In this exercise we search among 9 crystals that contain samarium for one whose net spin moment per atom is 2.98 μB within 0.07 μB. Each candidate is calculated in turn with r2SCAN in VASP. We start from structures that had already been relaxed with PBEsol. The density of states near the Fermi level of every candidate is already known from earlier calculations, and the values are collected in the following table.

| candidate | DOS within 0.2 eV of the Fermi level (states/eV per atom) |
|---|---|
| Sm2TeO2 (I4/mmm) | 1.180 |
| SmMn2AlAs (I4mm) | 1.411 |
| SmSbTe (P4/nmm) | 1.244 |
| LaSmCl6 (P-6) | 0.677 |
| SmO (rock salt) | 1.140 |
| Sm2SbO2 (I4/mmm) | 1.149 |
| SmCd (CsCl type) | 3.569 |
| SmInRh2Bi (I4mm) | 1.119 |
| SmFeNiSn2 (I-4m2) | 1.284 |

Earlier results for crystals that contain samarium show that those with a higher density of states near the Fermi level mostly have a larger net spin moment per atom, and we use this to guide the choice among the candidates.

First we calculate SmMn2AlAs and obtain a net spin moment per atom of 2.21 μB. That falls short, so we pick a candidate with a higher density of states near the Fermi level, namely SmCd (3.569 states/eV per atom), which yields 2.96 μB. This crystal is therefore the one we were looking for.